### Looking for the pressure that gives Cr2MoO9 (P4/mmm) the wanted density

Goal for Cr2MoO9 (P4/mmm): find the pressure at which its density reaches 3.972 g/cm³, within 0.009 g/cm³. We calculate this with PBEsol in VASP. The available settings are limited to 0, 2.5, 5 and 10 GPa, and the answer must be sought among these.

Run 1 at 0 GPa gives 3.884 g/cm³.
The value so far is too low. Since pressure raises the density, the next run uses 2.5 GPa, which gives 3.929 g/cm³.
Going by a linear estimate, about 4.9 GPa. The nearest setting is 5 GPa, giving 3.972 g/cm³.
Close enough to 3.972 g/cm³, so we're done.